## LuNbO4 (P-4m2): steering its lattice parameter a with the pressure

The task is to find the pressure at which LuNbO4 (P-4m2) has a lattice parameter a of 3.5182 Å, within 0.0030 Å. Calculations with r2SCAN, run in VASP, provide the answer. The available runs cover 0, 4, 8, 12 and 16 GPa and nothing in between.

A first run at 0 GPa returns 3.5508 Å. It is known that pressure usually shortens the lattice parameters. With the current value too high, the search moves to 8 GPa and obtains 3.5162 Å. This result falls inside the tolerance, and the search stops here.